**Solution: choosing among crystals of space group R-3m that contain selenium by volume per atom**

Out of 10 crystals of space group R-3m that contain selenium, we want the one with a volume per atom of 30.4 Å³, within 0.5 Å³. Calculations use PBE in VASP 6.6.1 and treat one candidate at a time.

Below is the mean atomic mass of each candidate, known before the search starts.

```
candidate  mean atomic mass (u)
Sn2TeSe                     111
Cd5Se                       107
ZrB3Se2                      47
Zr3PdSe4                     87
BeSe5                        67
Sb3Se2                      105
Be2Se3                       51
Na2Hg2Se3                    98
SbSe5                        86
YSe2                         82
```

Previous results for crystals of space group R-3m that contain selenium indicate that the volume per atom is mostly larger when the mean atomic mass is higher. That helps us choose among the candidates. Our first candidate, YSe2, gives 28.3 Å³. As the value falls short of the target, the next candidate is chosen with a higher mean atomic mass. This is Zr3PdSe4 (87 u), which yields 18.8 Å³. The value for Zr3PdSe4 departs from the target, contrary to the guide. The mean atomic mass is evidently not the only thing that matters, so we keep searching. With the value too low, the next choice is Sn2TeSe, which has a higher mean atomic mass of 111 u and gives 30.2 Å³. The search ends here, since this is the crystal we wanted.